Suppose we need the band gap of ScCu3Se3 (R-3) to be 1.05 eV, to within 0.01 eV. At which biaxial strain in the (0001) plane does that happen? Calculations with vdW-DF-cx in SIESTA can tell us. Keep in mind that runs can only be done at the following settings: -1.5, 0, +1.5 and +3 %.

Starting at 0 %, the result is 0.95 eV. That is too low. With only one run, we do not yet know which way to go, so a second run is made at +1.5 %. It gives 1.01 eV. Using a straight line through the two latest results, the estimate is about +2.5 %. The closest setting we can use is +3 %, and it yields 1.05 eV. Since this lies within the tolerance, no further runs are needed.